# Search over shear strain between [110] and [001] for a target mean nearest-neighbour distance in C (diamond)

Search log for C (diamond): which shear strain between [110] and [001] gives a mean nearest-neighbour distance of 1.5080 Å, with a tolerance of 0.0020 Å? Each point is an r2SCAN calculation in VASP. Runs can be done at 0, +1.8, +3.6 and +5.4 % only.

A first run is made at 0 % and gives 1.5420 Å. With the starting run at the edge of the range and its value too high, all remaining candidates lie on one side. Result for +3.6 %: 1.5185 Å. Drawing a straight line through the two latest results puts the target at about +5.2 %, so +5.4 % is used as the nearest available setting. Result: 1.5071 Å. That is within tolerance, so the search stops here.